The question is which of 12 crystals of two elements has a minimum direct gap of 4.687 eV, within 0.200 eV. The minimum direct gap was calculated for one candidate at a time, with PBEsol in FLEUR MaX-R8.1. These values refer to structures relaxed beforehand with HSE06. For guidance, the table gives the known mean atomic mass of every candidate.

| candidate | mean atomic mass (u) |
|---|---|
| CdSe (zinc blende) | 95.7 |
| SiO2 (I4_1/amd) | 20.0 |
| SiGe (zinc blende) | 50.4 |
| MgO (rock salt) | 20.2 |
| WO3 (P4/nmm) | 58.0 |
| ZrS2 (Fd-3m) | 51.8 |
| CdS (P4_2/mnm) | 72.2 |
| CdTe (wurtzite) | 120.0 |
| MgS (wurtzite) | 28.2 |
| ZrO2 (P4_2/nmc) | 41.1 |
| Sc2O3 (C2/m) | 27.6 |
| WO3 (P6/mmm) | 58.0 |

For crystals of two elements, previous results indicate that the mean atomic mass and the minimum direct gap tend to move in opposite directions: where the mean atomic mass is higher, the minimum direct gap is mostly smaller. This informs the order of candidates. The calculation for CdTe, the first candidate, gives 0.584 eV. That is too low, so the next candidate should have a lower mean atomic mass: WO3 (P4/nmm), at 58.0 u. It gave 0.584 eV. Too low, so SiO2 was next, as its mean atomic mass of 20.0 u is lower. The result was 7.059 eV. A linear estimate from the last two points places the target near a mean atomic mass of 33.9 u. The closest remaining candidate is MgS, at 28.2 u, which yielded 3.294 eV. Draw a straight line through the last two points. It reaches the target at a mean atomic mass of roughly 25.2 u. Sc2O3, at 27.6 u, is the closest match left. It gives 3.934 eV. Since the result is below the target, I chose a crystal with a lower mean atomic mass, namely MgO (20.2 u), which gave 4.709 eV. The result agrees with 4.687 eV, which identifies this crystal as the one sought.